## A wanted mean nearest-neighbour distance for NiPtSi2 (Pmc2_1), reached by changing the pressure

At which pressure does the mean nearest-neighbour distance of NiPtSi2 (Pmc2_1) come to 2.3063 Å? The tolerance is 0.0030 Å. Runs are done with PBEsol in the unnamed plane-wave code. The available settings are 0, 5, 10 and 15 GPa. No others can be run.

Run 1, at 0 GPa: 2.3166 Å. The result is too high. From physics, pressure usually brings the atoms closer together. That points to 5 GPa as the next setting. 5 GPa gives 2.3000 Å. No setting reaches the target of 2.3063 Å. The neighbouring settings 0 GPa and 5 GPa give results on either side of it. Neither result is within the tolerance. The closer one is 5 GPa, with 2.3000 Å. A straight line between the two results reaches the target at about 3.1 GPa.